The uniaxial strain along z at which the minimum direct gap of SiC (P6_3mc) attains 3.31 eV, within 0.01 eV, was located by means of PBE calculations in the unnamed code. Runs are available at 0, +0.75, +1.5 and +3 % and at no other settings.

An initial calculation at +3 % returned 3.23 eV.

An extreme setting was used for the first run, and its value fell short of the target. The remaining candidates therefore all lay to one side of it. Moving to +0.75 % gave 3.31 eV. With this value inside the tolerance, the search was concluded.